Searching films with (11-20) faces that contain platinum for a target work function

Target: a work function of 5.18 eV, within 0.07 eV. The candidates are 11 films with (11-20) faces that contain platinum. Their work function is calculated one by one with PBEsol in the unnamed code. Each candidate already has a calculated mean nearest-neighbour distance. The values are as follows.

| candidate | crystal structure | film | mean nearest-neighbour distance (Å) |
|---|---|---|---|
| Cu4Ag3Pt(11-20) | R3m | 5.4 Å | 2.532 |
| BaZnGaPt(11-20) | R3m | 6.6 Å | 2.671 |
| Co3Ni5Pt2Si20(11-20) | – | 9 Å, Pt at the surface | 2.309 |
| Mg2PtSn(11-20) | P6_3/mmc | 11.5 Å | 2.679 |
| Sc4GaPt3(11-20) | R-3m | 6.9 Å | 2.725 |
| MnPtSb2(11-20) | – | 8 Å, Pt at the surface | 2.647 |
| Ba2PdPtAs2(11-20) | – | 9 Å, Pt at the surface | 2.695 |
| AuPt(11-20) | WC type | 7.0 Å | 2.654 |
| PtBi(11-20) | NiAs type | 4.4 Å | 2.701 |
| Ni4PdPt2(11-20) | R3m | 4.0 Å | 2.413 |
| PtTeSe(11-20) | P3m1 | 5.9 Å | 2.510 |

The candidates are films with (11-20) faces that contain platinum. For such films with (11-20) faces that contain platinum, earlier results link a larger mean nearest-neighbour distance with a smaller work function in most cases. The choice relies on this link. The search starts with Sc4GaPt3(11-20). The result is 3.74 eV. This lies below the target. The search moves to a smaller mean nearest-neighbour distance. The candidate is PtTeSe(11-20) (2.510 Å), and it gives 5.12 eV. The match is found. The search ends here, after two runs.